# Setting the band gap of NaCNO (R3m) by means of pressure

At which pressure does the band gap of NaCNO (R3m) come to 7.81 eV, within 0.01 eV? The search answers this with G0W0@PBE calculations in VASP 6.6.1. A prior relaxation with r2SCAN provided the structures for these calculations. Calculations are available only at 0, 2.5, 5, 7.5 and 10 GPa.

The starting point is 7.5 GPa. There the value is 7.85 eV. This value is too high. One run does not show which way to go. A second run is therefore made at 2.5 GPa. It gives 7.76 eV.

A linear estimate gives about 5.3 GPa. The run is made at 5 GPa, as close as the settings allow. The result is 7.81 eV. This value is close enough to the target. The search is complete.